This exercise finds the biaxial strain in the (001) plane giving Hf2Ti3N5 (C2/m) a mean nearest-neighbour distance of 2.1263 Å, within 0.0009 Å. All runs are PBEsol calculations in VASP. Only the settings -1, 0, +1 and +2 % are available for runs.

We start at 0 % and obtain 2.1284 Å. So far the result is too high. We know that stretching a crystal usually moves its atoms apart. This points to -1 % as the next setting, which gives 2.1237 Å. Between the neighbouring settings -1 % and 0 % the result passes the target of 2.1263 Å, yet neither falls within the tolerance. The closer one is 0 %, at 2.1284 Å. By linear interpolation the target would be reached at about -0.4 %.